Which of 11 crystals that contain platinum has a bulk modulus of 78.51 GPa, to within 8.00 GPa? To answer this, the bulk modulus is calculated with PET-MAD-S 1.6 in UPET 0.3.1 for one candidate at a time.

For each candidate, the formation energy has been determined in earlier calculations. These values are collected below.

| candidate | structure | formation energy (eV/atom) |
|---|---|---|
| CdPdPtSb | P3m1 | -0.390 |
| InPtSn | half-Heusler | -0.569 |
| PtRu9 | P-6m2 | 0.008 |
| Al2CuPt | P3m1 | -0.285 |
| LiCdAu2Pt4 | Pmmm | -0.194 |
| InPt3 | Cu3Au type | -0.440 |
| PdPtGe2 | Pmn2_1 | -0.458 |
| HfTiPt2S8 | C2/m | -0.989 |
| PtWMo2 | Amm2 | -0.018 |
| Au3PtSn2Bi2 | P3m1 | -0.146 |
| Cs2PtClF5 | I4mm | -2.259 |

Earlier results for crystals that contain platinum show that those with a higher formation energy mostly have a higher bulk modulus, and this guides the choice of candidates.

1. For PtWMo2, the first candidate, the calculation yields 246.99 GPa.
2. Being too high, this value points to a crystal with a lower formation energy. HfTiPt2S8, with -0.989 eV/atom, is calculated next and gives 43.01 GPa.
3. A straight line through the last two results places the target at a formation energy of about -0.820 eV/atom. Of the remaining candidates, InPtSn comes closest, with -0.569 eV/atom, and gives 85.20 GPa.

This identifies the crystal sought, and the search concludes after three runs.